At which biaxial strain in the (001) plane does the mean nearest-neighbour distance of Al3GaAsP3 (Cm) come to 2.393 Å, within 0.001 Å? I settle this with GFN1-xTB calculations in tblite 0.8.0. I can run the calculations only at the following settings: -1, 0, +1 and +2 %.

I start at +2 %. The result is 2.408 Å.

The last run left the value too high. Given that stretching a crystal usually moves its atoms apart, the next setting should be 0 %. With it I get 2.393 Å.

This is within the tolerance, so I stop here.